We have 10 crystals of three elements, and we want to find one with a band gap of 1.73 eV, within 0.20 eV. The band gap is calculated with HSE12 in VASP, one candidate at a time. Before these calculations, the crystal structures had been relaxed with r2SCAN.

For each candidate, the mean atomic mass is already available. The table below lists it.

```json
[
  {"candidate": "NaLi2Sb", "structure": "Heusler", "mean atomic mass (u)": 40},
  {"candidate": "Ca3PbF8", "structure": "Pm-3m", "mean atomic mass (u)": 40},
  {"candidate": "ZrHf3S8", "structure": "P2/m", "mean atomic mass (u)": 74},
  {"candidate": "ZrHf3Se8", "structure": "P2/m", "mean atomic mass (u)": 105},
  {"candidate": "ZrHf3O8", "structure": "P2/m", "mean atomic mass (u)": 63},
  {"candidate": "Bi3As5Te6", "structure": "Pm", "mean atomic mass (u)": 126},
  {"candidate": "Al2BP3", "structure": "I-4m2", "mean atomic mass (u)": 26},
  {"candidate": "KNbSe3", "structure": "cubic perovskite", "mean atomic mass (u)": 74},
  {"candidate": "V2ZnO6", "structure": "C2/m", "mean atomic mass (u)": 29},
  {"candidate": "Hf3PbO8", "structure": "Immm", "mean atomic mass (u)": 73}
]
```

Earlier calculations on crystals of three elements show a trend that guides our choice: crystals of this kind with a higher mean atomic mass mostly have a smaller band gap. First we take V2ZnO6, for which the band gap is 4.09 eV. Since the value exceeds the target, the next candidate should have a higher mean atomic mass. The calculation for ZrHf3O8, whose mean atomic mass is 63 u, gives 5.92 eV. With ZrHf3O8, the value went the wrong way, even though the rule of thumb suggested otherwise. This shows that the mean atomic mass alone does not decide the result. The search goes on. To bring the value down, a crystal with a higher mean atomic mass is needed. Bi3As5Te6, with a mean atomic mass of 126 u, gives 0.00 eV. From a straight line through the two most recent results, we aim for a mean atomic mass of about 108 u. The nearest candidate left is ZrHf3Se8, at 105 u, and the calculation gives 0.92 eV. Too low. So the next pick has a lower mean atomic mass. ZrHf3S8, with 74 u, gives 1.60 eV. This falls within the tolerance, so the search is complete after five runs, and this crystal is our answer.